The minimum direct gap of crystals of three elements: a targeted search

Among 11 crystals of three elements, a crystal is sought whose minimum direct gap equals 0.47 eV to within 0.10 eV. Candidates are calculated one after the other with PW91 in Quantum ESPRESSO 7.5. All values refer to crystal structures that had been relaxed with PBEsol in an earlier step. For all candidates, the mean atomic mass is available beforehand. The values are as follows.

```
candidate  structure  mean atomic mass (u)
ZnAl2O4       spinel                 26.19
Sc3In2N5      I4/mmm                 43.45
ScGaN2          P3m1                 35.67
NbAgS3           R3c                 59.39
MgGeO3           R32                 28.99
PbZrO3          Pnma                 69.28
YScO3       P6_3/mmc                 36.37
Li2CuBr3       P-3m1                 52.86
Zn3Cd2S5         R3m                 58.13
AgAuS           Cmcm                112.30
NaSbTe2         R-3m                 99.99
```

In earlier results for crystals of three elements, the mean atomic mass and the minimum direct gap mostly move in opposite directions: a higher mean atomic mass goes with a smaller minimum direct gap. This is used to select candidates. A first calculation for Sc3In2N5 yields 0.60 eV. With the value too high, Li2CuBr3 is chosen next for its higher mean atomic mass of 52.86 u. Its result is 2.15 eV. The value obtained for Li2CuBr3 departs from the target rather than approaching it. This shows that the mean atomic mass is not the only relevant factor, and further candidates are considered. Since the value is too high, a candidate with a higher mean atomic mass follows, namely PbZrO3 with 69.28 u. The calculation gives 2.73 eV. For PbZrO3, the result deviates further from the target, which the rule of thumb does not predict. Factors other than the mean atomic mass evidently contribute, and the search continues. Since the value is too high, a candidate with a higher mean atomic mass follows, namely AgAuS with 112.30 u. The calculation gives 0.39 eV. Having reached the target after four runs, the search ends with this crystal.